The aim is to find the share of B replaced by Ga at which the entropy at 298 K of BN (zinc blende) reaches 13 J/(K·mol of atoms), to within 1 J/(K·mol of atoms). This is answered with PET-OMAD-S calculations in UPET 0.3.1. Calculations can be run only at the following settings: 0, 25, 50, 75 and 100 %.

A first calculation at 100 % returns 17 J/(K·mol of atoms).
Next is 50 %, which gives 10 J/(K·mol of atoms). It was chosen because the first run, at an extreme of the range, gave a value above the target, so only one side of the range was left to search.
The last two points, joined by a straight line, meet the target at around 71 %. Taking the nearest available setting, 75 %, the result is 13 J/(K·mol of atoms).
The result is within tolerance, which concludes the search.